The mean nearest-neighbour distance of crystals of three elements and the selection of a candidate

Calculations with MACE-MPA-0 in MACE 0.3.16 are used, one candidate at a time, to find which of 13 crystals of three elements has a mean nearest-neighbour distance of 1.96 Å to within 0.04 Å. The following table gives the known mean atomic mass of every candidate.

```
candidate          mean atomic mass (u)
Ta3Nb3Si4 (Amm2)                   93.4
FePt2Mo (P4/mmm)                  135.5
AuPdBi8 (C222)                    197.5
LiGaO2 (P4/mmm)                    27.2
CoNi2Cu (P3m1)                     60.0
BeNiCu2 (P4/mmm)                   48.7
Ni3Cu2Sn2 (C2/m)                   77.2
Si2Ge3Sn (Imm2)                    65.5
Hf3GeO8 (C2/m)                     61.3
MnAl2Ni3 (P4/mmm)                  47.5
FeNi2Te4 (spinel)                  97.7
Fe3MoGe4 (R3)                      69.3
Y2ZnRh (P4/mmm)                    86.5
```

The choice of the next candidate draws on earlier results for crystals of three elements: there, a higher mean atomic mass mostly accompanies a larger mean nearest-neighbour distance.

With FePt2Mo as the first candidate, the result is 2.72 Å. With the value too high, MnAl2Ni3 follows, having a lower mean atomic mass of 47.5 u. It gives 2.51 Å. Next comes LiGaO2, chosen for its lower mean atomic mass of 27.2 u because the last result was too high, and it yields 1.94 Å. Since the result is close enough to the target of 1.96 Å, this is the crystal sought, found after three runs.